## Search among films that contain arsenic for a set electron affinity

Which of these 9 films that contain arsenic has an electron affinity of 4.60 eV, within 0.04 eV? We calculate the electron affinity one candidate at a time, using PBEsol in Quantum ESPRESSO. The candidates and their band gap, as found in earlier calculations, are as follows.

```
candidate            crystal structure                    film  band gap (eV)
Ba2PbAs2(100)                   Cmc2_1                   8.9 Å           0.79
Ga5As2P3(100)                       C2                   4.4 Å           0.18
LiAsSe2(110)                      C2/m                  10.9 Å           0.49
Al3Ga2As3P2(100)                  Imm2                   4.0 Å           1.74
AlIn5As6(010)                       Cm                  19.2 Å           0.52
Ga2InAs3(110)                   Cmc2_1                  12.0 Å           0.92
AlIn2SbAs2(11-20)                 P3m1                   4.3 Å           1.50
Ga2AsN(11-20)                        –  7 Å, As at the surface           0.60
Al2Ga4Sb3As3(11-20)                  –  8 Å, Sb at the surface           0.43
```

For films that contain arsenic, earlier results show a trend: those with a larger band gap mostly have a smaller electron affinity. The search uses this.

AlIn2SbAs2(11-20) is calculated first and gives 3.69 eV. Too low, so we look for a smaller band gap. Ga2InAs3(110) has 0.92 eV. It gives 4.05 eV. The result is below target. We move to a smaller band gap and pick AlIn5As6(010) (0.52 eV). Result: 4.39 eV. The last two results, on a straight line, point to a band gap of about 0.27 eV. Ga5As2P3(100) (0.18 eV) is nearest and gives 4.59 eV. This crystal fits the target 4.60 eV. The search ends here, after four runs.